Goal: a minimum direct gap of 2.9 eV for AlGa2N3 (P3m1), within 0.1 eV, by varying the biaxial strain in the (0001) plane. All runs use HSE06@PBE in GPAW 26.7.0. All calculations use structures relaxed earlier with PBEsol. Each run must use one of the following settings: 0, +1.5, +3 and +4.5 %.

The first run, at +1.5 %, gives 3.5 eV. The result lies above the target, and a single run gives no direction. The run at 0 % gives 3.7 eV. Wrong direction. Switching to the other side, the run at +4.5 % gives 2.9 eV. With this result inside the tolerance, the search for 2.9 eV is complete.